This search determines which of 9 crystals of two elements reaches a band gap of 2.7 eV within 0.2 eV. The band gap is obtained with B3LYP in VASP, for one candidate per run. The mean atomic mass of each candidate is already known and is listed below.

\begin{tabular}{lrr}
\hline
candidate & structure & mean atomic mass (u) \\
\hline
PbTe & CsCl type & 167.40 \\
BN & Fmm2 & 12.41 \\
InP & zinc blende & 72.90 \\
Ta2N & CdI2 type & 125.30 \\
NaCl & CsCl type & 29.22 \\
TiAs & CsCl type & 61.39 \\
PtSe & WC type & 137.03 \\
SiO & CsCl type & 22.04 \\
MgO & zinc blende & 20.15 \\
\hline
\end{tabular}

The choice is guided by earlier results for crystals of two elements: in these, the band gap is mostly smaller where the mean atomic mass is higher.

Candidate 1: BN. Calculated band gap: 6.2 eV. Since the value exceeds the target, the search moves to a higher mean atomic mass. TiAs, at 61.39 u, gives 0.0 eV. Linear estimate: target at mean atomic mass ≈ 40.06 u. Nearest remaining candidate: NaCl, mean atomic mass 29.22 u. Result: 5.7 eV. Outcome: no match. Expected range of mean atomic mass, derived from the results so far and the search rule: 29.22 u to 61.39 u. Untried candidates within this range: none. Closest computed value: 0.0 eV, for TiAs. Runs performed: three runs.